Finding the strain along [0001] under uniaxial stress at which BeO (wurtzite) reaches a given maximum zone-centre phonon frequency without LO shift

The task is to determine at which strain along [0001] under uniaxial stress the maximum zone-centre phonon frequency without LO shift of BeO (wurtzite) comes to 868.80 cm⁻¹ within 0.60 cm⁻¹. Each run is a PBEsol calculation in Quantum ESPRESSO. Only the settings -1.6, -0.8, 0, +0.8 and +1.6 % are open to calculation, so the search proceeds over this list alone.

A first calculation at −1.6 % yields 874.74 cm⁻¹. With the first setting taken from one end of the range, the value it gives is too high, and so the search can only continue in one direction. Moving on to −0.8 %, we obtain 871.67 cm⁻¹. From a linear estimate through the last two runs, the target should lie near −0.05 %. The closest setting on offer is 0 %, which gives 868.56 cm⁻¹. The result is within the tolerance of the target, so we stop here, having made three runs.